Which of 12 crystals that contain tungsten has an elastic constant C12 of 26.4 GPa, within 0.9 GPa, is determined by calculating the elastic constant C12 of one candidate at a time with rVV10 in the unnamed plane-wave code. Values of formation energy for the candidates, as obtained in earlier calculations, are collected below.

```
candidate         formation energy (eV/atom)
TaWTe4 (P-6m2)                       −0.0986
WTe2 (P6_3/mmc)                       0.0274
W2MoO6 (P3m1)                        −2.0165
W3MoSe8 (P-6m2)                      −0.4933
NbW3Se8 (P-6m2)                      −0.5353
TaWSe4 (P-3m1)                       −0.5840
W2Te3Se (P3m1)                       −0.0731
WMoTe4 (P-3m1)                       −0.0761
W3MoSe2S6 (P3m1)                     −0.8072
WMo3Se8 (P-6m2)                      −0.5604
W4Te5S3 (P3m1)                       −0.2576
WTeSe (P6_3mc)                       −0.1903
```

For crystals that contain tungsten, earlier results indicate that the elastic constant C12 is mostly lower where the formation energy is higher. This trend is used to select the next candidate.

W2MoO6 is calculated first. Its elastic constant C12 is 167.2 GPa. Since the value exceeds the target, the search moves to a higher formation energy and takes WTe2 (0.0274 eV/atom). Its result is 26.3 GPa. The result agrees with the target of 26.4 GPa within the tolerance, and this crystal is therefore the one that was sought.